Among 14 crystals of three elements, one with a mean nearest-neighbour distance of 2.5893 Å within 0.0200 Å is sought. Candidates are calculated one after another using PBE in GPAW.

The candidates and their previously known mean atomic mass are as follows.

```
candidate,mean atomic mass (u)
SiGeSn2 (Pmm2),84.5
Co2CuRu (P-6m2),70.6
Al7As6P (Imm2),47.8
Ti2GaC (P6_3/mmc),44.4
Zn4Fe3Cu (Im-3m),61.6
BaIrO3 (cubic perovskite),75.5
Cs3ScI6 (Fm-3m),120.5
Sr4P2O (I4/mmm),61.2
GaCuSe2 (I4_1/amd),72.8
ZrMoN2 (R-3m),53.8
Sc2InN3 (C2/m),41.1
NbVC (P3m1),52.0
Fe5CoSe6 (P-3m1),67.7
Ni3PtSi4 (Cmc2_1),60.4
```

Earlier results for crystals of three elements show that those with a higher mean atomic mass mostly have a larger mean nearest-neighbour distance. This trend guides the choice of candidates.

1. Calculated first, Ni3PtSi4 has a mean nearest-neighbour distance of 2.3249 Å.
2. Since the result is too low, BaIrO3 is chosen next for its higher mean atomic mass (75.5 u). Its calculation yields 2.2016 Å.
3. The result for BaIrO3 moved away from the target, contrary to the rule of thumb, so the mean atomic mass does not determine the outcome alone. The search continues. A result below the target calls for a crystal with a higher mean atomic mass. The next candidate, SiGeSn2 (84.5 u), gives 2.5864 Å.

The result matches the target of 2.5893 Å within the tolerance, so this is the crystal that was looked for.